**Searching crystals that contain phosphorus for a wanted band gap**

Among 13 crystals that contain phosphorus, we look for one whose band gap comes to 1.192 eV, with a tolerance of 0.050 eV. We compute the band gap candidate by candidate, using WC in GPAW 26.7.0.

We already know the mean atomic mass of all candidates, as the following table shows.

\begin{tabular}{lrr}
\hline
candidate & structure & mean atomic mass (u) \\
\hline
CdAsP & I2\_12\_12\_1 & 72.77 \\
Ga2SbP & P4/mmm & 73.05 \\
ZnSiP2 & I-42d & 38.85 \\
TaWMo2P4 & P-6m2 & 85.07 \\
Sr2Au2AsP & P-6m2 & 112.51 \\
In3AsP2 & I-4m2 & 80.22 \\
Ga3As2P & P3m1 & 65.00 \\
Al2AsP & P-4m2 & 39.96 \\
BaMg2P2 & P-3m1 & 49.58 \\
CaGa2P2 & P6\_3/mmc & 48.29 \\
ScInPN & P3m1 & 51.19 \\
Ga4As3P & Amm2 & 66.83 \\
Al4AsP3 & Amm2 & 34.47 \\
\hline
\end{tabular}

Earlier results for crystals that contain phosphorus show that those with a higher mean atomic mass mostly have a smaller band gap. I use this to guide the choice.

The first candidate is Sr2Au2AsP, and its band gap is 0.000 eV.

The value falls short of the target. We therefore try ScInPN, which has a lower mean atomic mass of 51.19 u, and obtain 0.587 eV.

With the result below the target, we turn to a lower mean atomic mass. The candidate Al4AsP3 has a mean atomic mass of 34.47 u and gives 1.200 eV.

This matches 1.192 eV within the tolerance, so the search ends here after three runs.